# Which of the crystals that contain bismuth has the wanted elastic constant C11

We seek, among 9 crystals that contain bismuth, a crystal whose elastic constant C11 is 268.5 GPa, to within 8.0 GPa. Candidates are calculated one after another with SevenNet-l3i5+D3(BJ) in SevenNet. For each candidate, the formation energy is already known from previous calculations. The table below shows these values.

| candidate | structure | formation energy (eV/atom) |
|---|---|---|
| BiSbTeSe2 | R-3m | −0.2664 |
| Sr2ScBiO6 | P4/mmm | −2.4433 |
| Na2NbBiO6 | R3 | −1.8073 |
| BiSbSe3 | R3m | −0.3419 |
| BiSbTeSe2 | R3m | −0.2652 |
| Bi2Se3 | R-3m | −0.4068 |
| LaAl2BiO6 | P4/mmm | −2.7861 |
| BiSb3S6 | R3m | −0.3834 |
| Sr2Ca2BiSbO | I4mm | −1.6723 |

Among crystals that contain bismuth, a higher formation energy has in earlier results mostly gone together with a lower elastic constant C11. The search draws on this tendency.

We begin with BiSbSe3, which gives 73.7 GPa.

The value lies below the target. A lower formation energy is called for, and Sr2ScBiO6, at −2.4433 eV/atom, gives 272.1 GPa.

This value is close enough to the target of 268.5 GPa. The search among the crystals ends here.